The question is which of 9 crystals of three elements has an effective hole mass of 2.7 mₑ, to within 0.1 mₑ. To answer it, we calculate the effective hole mass candidate by candidate, using AM05 in Quantum ESPRESSO 7.5. Before these calculations, the crystal structures had been relaxed with a different method, r2SCAN. Before we start, it helps to look at the minimum direct gap of each candidate. These values come from earlier calculations:

```
candidate,minimum direct gap (eV)
Na3BN2 (P2_1/c),1.969
Sc2AlN3 (Immm),1.519
HfGeO4 (R-3m),2.021
GaBP2 (P-4m2),0.686
Ga2BN3 (R3),2.574
LaTeCl (P4/nmm),0.567
La2Se2S (P-3m1),1.757
MgTiO3 (Cm),2.659
CsNbO3 (Amm2),4.348
```

We can use a trend seen in earlier results for crystals of three elements. Those with a larger minimum direct gap mostly have a larger effective hole mass, which tells us where to look.

For GaBP2, the first one we try, the effective hole mass is 0.2 mₑ. That is too low, so next we try a crystal with a larger minimum direct gap: MgTiO3, whose minimum direct gap is 2.659 eV. It gives 1.7 mₑ. A straight line through the last two results puts the target at a minimum direct gap of about 3.974 eV. Of the crystals left, CsNbO3 comes nearest, with 4.348 eV, and it gives 2.7 mₑ. So this is the crystal we were looking for, and the search stops here after three runs.